## Screening crystals that contain cadmium for a target minimum optical phonon frequency

Calculations with PBEsol in the unnamed code were made, one candidate at a time, to find which of 9 crystals that contain cadmium reached a minimum optical phonon frequency of 40.8 cm⁻¹, within 2.0 cm⁻¹. The volume per atom of each candidate was already known from earlier calculations and is listed below.

```
candidate     structure  volume per atom (Å³)
Zn2CdTe3         P6_3mc                  29.9
CdSe           P4_2/mnm                  29.6
ZnCd2Te3           P3m1                  32.0
CdPb5S6            C2/m                  24.7
BeCd2Se3             Cc                  23.6
CdIrSi3            I4mm                  16.2
CdCu2SiTe3Se         Cm                  25.9
Cd3HgO4           Pm-3m                  13.2
CdTe                R3m                  34.2
```

Among crystals that contain cadmium, earlier results had shown that a larger volume per atom was mostly accompanied by a lower minimum optical phonon frequency. I used this to choose the next candidate. The calculation for CdIrSi3, the first candidate, gave 100.1 cm⁻¹. The result was too high. A candidate with a larger volume per atom was therefore chosen, ZnCd2Te3 at 32.0 Å³, and it gave 26.9 cm⁻¹. From the last two results, a straight line suggested a volume per atom of about 29.0 Å³. Among those left, CdSe was nearest at 29.6 Å³, and its result was 12.6 cm⁻¹. Against the rule of thumb, the result for CdSe lay further from the target than before. The volume per atom therefore did not account for everything, and the search proceeded. Since the result was too low, the next candidate was chosen with a smaller volume per atom. This was BeCd2Se3 (23.6 Å³), which gave 41.4 cm⁻¹. The search therefore ended with this crystal, which came within the tolerance of the target.